# Picking one of the crystals that contain sulfur by its minimum direct gap

This section searches 15 crystals that contain sulfur for one with a minimum direct gap of 2.24 eV. A deviation of 0.08 eV is allowed. Each candidate is calculated separately with LDA in FLEUR. The atomic positions and cells were relaxed with PBE beforehand.

Each candidate has a known mean atomic mass. These values are given below.

| candidate | structure | mean atomic mass (u) |
|---|---|---|
| Na2S | antifluorite | 26.0 |
| Hf2SN2 | P-3m1 | 83.4 |
| Pb2SeS | P4/mmm | 131.4 |
| KYS2 | R-3m | 48.0 |
| PbS | rock salt | 119.6 |
| HfPbSO2 | P4/mmm | 89.9 |
| CdZnS2 | P3m1 | 60.5 |
| Pb3SeS2 | P3m1 | 127.4 |
| Be2TeS | P-4m2 | 44.4 |
| Tl3SbS3 | R3m | 118.7 |
| Cd2TeS | P-4m2 | 96.1 |
| Zr3TiS8 | Amm2 | 48.2 |
| ZnS | P6_3mc | 48.7 |
| Pb2SeS | R3m | 131.4 |
| MgZn3Se2S2 | P3m1 | 55.3 |

We use a trend to guide the search. For crystals that contain sulfur, earlier results link a higher mean atomic mass to a smaller minimum direct gap in most cases.

The first candidate is Pb3SeS2. Its minimum direct gap comes out as 1.19 eV. This result is too low. So the next candidate should have a lower mean atomic mass. I chose Hf2SN2, with a mean atomic mass of 83.4 u. It gives 1.85 eV. The last two results define a straight line. On this line, the target lies at a mean atomic mass of about 57.4 u. The next candidate is MgZn3Se2S2, with 55.3 u. It gives 1.21 eV. For MgZn3Se2S2, the value went further from the target. This does not fit the rule of thumb. The mean atomic mass alone does not decide the result. I continued the search. Since the value is too low, the search moves to a lower mean atomic mass. The next candidate is Na2S, with 26.0 u. It gives 2.22 eV. The target of 2.24 eV is met within the tolerance. The search over crystals took four runs.